## Search for a target volume per atom among crystals of three elements

We search 15 crystals of three elements for a volume per atom of 14.05 Å³, allowing a tolerance of 0.80 Å³. Each candidate is treated individually with VASP 6.6.1 at the PBEsol level. The table below lists the previously known mean atomic mass of each candidate.

```
candidate  structure  mean atomic mass (u)
Y5Pt2Bi       I4/mcm                 130.5
PdPt3As8         R-3                 107.6
ScHO2           Pa-3                  19.5
Sc3C2Cl        P-3m1                  32.4
Ni3Cu3Sn2       Amm2                  75.5
Si3GeO8         C2/m                  23.7
WMoO6           Pmma                  47.0
GaIn3S4         I422                  67.8
Hf2InC      P6_3/mmc                 121.0
GeSn2Pb        P-4m2                 129.3
Eu4Se3S        Pm-3m                 109.6
CuAsTe2         R-3m                  98.4
ZnPb2Te3       P-3m1                 143.8
Ag3PbP7       P2_1/m                  68.0
Zn2NiCu       P4/mmm                  63.2
```

For crystals of three elements, prior data suggest that the mean atomic mass and the volume per atom rise together: a higher mean atomic mass mostly coincides with a larger volume per atom. This relation is used to guide the search.

1. The search starts with Ag3PbP7, which gives 20.08 Å³.
2. The result being too high, the search proceeds to Si3GeO8, whose mean atomic mass of 23.7 u is lower. It returns 8.24 Å³.
3. A linear estimate from the two most recent results suggests a mean atomic mass of approximately 45.4 u. The nearest remaining candidate is WMoO6, with 47.0 u, which yields 13.94 Å³.

This identifies the crystal sought, and no further candidates need to be examined.